For HfSe2 (P2_1/c), I searched for the share of Hf replaced by Ti that gives a volume per atom of 22.72 Å³, within 0.10 Å³. The runs used r2SCAN in the unnamed plane-wave code. I can only run it at 0, 25, 50, 75 and 100 %.

I started at 75 %. That gives 21.64 Å³. The result falls short of the target. One run can't tell me which way to move, so I tried 50 % as well. It came out at 22.21 Å³.

Drawing a straight line through the last two points puts the target near 28 %. The nearest setting I can use is 25 %. It gives 22.78 Å³. That is close enough to the target of 22.72 Å³, and I stopped there.